This problem asks for the biaxial strain in the (001) plane that brings the density of HfNiSi (half-Heusler) to 8.99 g/cm³, within 0.04 g/cm³. Each run is a PBEsol calculation in GPAW. Calculations can be carried out only at the following settings: -3, -1.5, 0, +1.5 and +3 %.

The search begins at 0 %, where the result is 9.34 g/cm³. With the value too high, the choice of the next setting follows from physics: stretching a crystal usually lowers its density. The run at +3 % gives 8.98 g/cm³. This result is acceptable within the tolerance, which ends the search. An interpolation between the runs places the exact value of 8.99 g/cm³ at about +2.92 %.